### Worked exercise: setting the mean nearest-neighbour distance of SiSn (zinc blende) through the biaxial strain in the (111) plane

The exercise asked at which biaxial strain in the (111) plane the mean nearest-neighbour distance of SiSn (zinc blende) reached 2.590 Å, within 0.001 Å. Calculations with r2SCAN in GPAW 26.7.0 were used to answer it. Calculations were limited to the settings -0.75, 0, +0.75 and +1.5 %.

At 0 %, the first calculation gave 2.603 Å. At this stage the value was too high. It is known that stretching a crystal usually moves its atoms apart. The search therefore continued with −0.75 %, and the result was 2.590 Å. With the result inside the tolerance around the target of 2.590 Å, the search finished after two runs.